Here is a search problem. For PbO2 (Pa-3), at which biaxial strain in the (001) plane does the strain normal to the plane come to 1.169 % within 0.100 %? The runs use PBEsol in VASP. The available settings are limited to -1, -0.5, +0.5 and +1 %.

As a starting point we take +1 %, which gives -1.095 %.

With the result too low, we use a piece of physics: a crystal that is stretched in a plane usually gets thinner across it. That puts the next setting at -0.5 %, and the calculation gives 0.553 %.

Drawing a straight line through the last two points, we expect the target near -1.06 %. We run the closest setting, -1 %, and get 1.109 %.

This is within the tolerance, so the search ends here.